The target is an elastic constant C11 of 38.34 GPa, within 5.00 GPa, among 9 elemental crystals. Each candidate's elastic constant C11 is calculated in turn with r2SCAN+D3(BJ) in GPAW.

For each candidate, the mean nearest-neighbour distance is known from previous calculations:

```
candidate  structure  mean nearest-neighbour distance (Å)
As              R-3m                                2.513
Te            P3_121                                2.843
Ag               bcc                                2.808
Ca               fcc                                3.907
Li               bcc                                2.973
Cd               hcp                                2.961
Sr               fcc                                4.276
Na               bcc                                3.611
Tl               hcp                                3.378
```

Earlier results for elemental crystals show that those with a larger mean nearest-neighbour distance mostly have a lower elastic constant C11. I used this to choose the candidates. First candidate: Ag, giving 105.25 GPa. The value is too high, so a larger mean nearest-neighbour distance is needed. Na, at 3.611 Å, gives 9.23 GPa. The last two results give a linear estimate of about 3.368 Å for the mean nearest-neighbour distance. Among the remaining candidates, Tl is nearest at 3.378 Å. It gives 37.03 GPa. This crystal is the one being sought, so the search ends after three runs.